# The effective hole mass of crystals of space group P3m1 and a search for a target value

This part looks for a crystal among 13 crystals of space group P3m1 whose effective hole mass is 0.874 mₑ, with a tolerance of 0.050 mₑ. Candidates are calculated one after the other with PBEsol, using SIESTA 5.4.2.

The following table shows the minimum direct gap of the candidates, which is known from earlier calculations.

```
candidate   minimum direct gap (eV)
CaZnCd2O4                      0.62
GaB2PN2                        1.16
InB2N3                         0.44
Al2SbAs                        0.38
LaScO3                         3.75
MgZn2SeS2                      1.92
Mg3HgTe2S2                     0.62
AlGa5P6                        1.71
ScAl4GaN6                      3.07
Zn2Hg2SeS3                     0.46
Si3CO8                         5.10
LuYO3                          4.18
MgZnCd2Se4                     0.96
```

Previous results for crystals of space group P3m1 indicate that the effective hole mass is mostly larger where the minimum direct gap is larger. This relation guided the search.

MgZn2SeS2 is calculated first, with a result of 0.365 mₑ. This is too low, so the next candidate has a larger minimum direct gap: LaScO3, with 3.75 eV. It gives 1.957 mₑ. The last two results give a straight line. The target lies at a minimum direct gap of about 2.51 eV. Of the candidates left, ScAl4GaN6 is closest (3.07 eV). It gives 0.874 mₑ. With this value inside the tolerance, this crystal is the one that was looked for.